For VSnSe3S (single layer), we want a maximum atomic spin moment of 1.01 μB (within 0.01 μB) and ask which biaxial strain in its plane gives it. Calculations with RPBE in VASP were used to find out. Before these calculations, the crystal structures had been relaxed with PBEsol. The runs were limited to -1.6, -0.8, 0, +0.8 and +1.6 %, so no other settings were available to us.

The first run, at 0 %, gives 0.98 μB. Since this is too low and we do not yet know which way the value changes, we also ran −1.6 %, which gives 1.03 μB. The linear estimate from the last two runs is about −0.96 %. We used −0.8 %, the nearest available setting, which gives 1.01 μB. So the answer is −0.8 %, where the value is 1.01 μB. Getting there took three runs.

The table that follows gives each of these runs in the order they were performed.

| strain (%) | max. spin moment of an atom (μB) |
|---|---|
| 0 | 0.98 |
| −1.6 | 1.03 |
| −0.8 | 1.01 |